### Finding a wanted Young's modulus among crystals that contain molybdenum

The search covers 14 crystals that contain molybdenum for a Young's modulus of 266.10 GPa, within 10.00 GPa. Each candidate is run separately with PBEsol in the unnamed code. Earlier calculations already provide the formation energies of the candidates, shown here:

```
candidate,formation energy (eV/atom)
HfTiMo2N4 (P2/m),-1.1083
MoSiSn (P3_212),-0.0795
NbMo5 (P4/mmm),-0.0588
NbMo (Cmme),-0.0653
Ti3Mo5 (Im-3m),-0.0930
Ti2MoCN2 (I4mm),-1.1243
PtIrWMo (Pmmm),-0.2949
TaRhWMo (F-43m),-0.0379
MoB2 (P6/mmm),-0.3428
MoSiC2 (R3m),0.2816
ReW6Mo (P2/m),0.0290
TiAlWMo (F-43m),-0.1233
TiAl2Mo3C2 (P3m1),-0.4020
HfVMoC2 (R3m),-0.5055
```

Earlier results for crystals that contain molybdenum show that a higher formation energy mostly goes with a lower Young's modulus, which guides the choice.

The first candidate, ReW6Mo, gives 395.68 GPa. To come down, the next choice is MoSiC2, whose formation energy of 0.2816 eV/atom is higher. It gives 259.22 GPa. The result meets the target of 266.10 GPa, which ends the search with this crystal.